For AgCl (rock salt), the thickness of a film with (001) faces is to be found at which the band gap comes to 1.015 eV, with a tolerance of 0.020 eV. The runs are done with PBEsol in SIESTA. The runs are restricted to 5.4, 10.9, 16.3 and 21.8 Å.

The search is started at 5.4 Å, where 1.629 eV results. Too high a value was returned by the first run, made at an extreme setting. This left settings on a single side, of which 16.3 Å was taken next. It gave 1.075 eV. The last step went the right way but not far enough, so 21.8 Å is tried next. It gives 1.025 eV. This result is accepted, as it falls within the tolerance of the target. The search required three runs.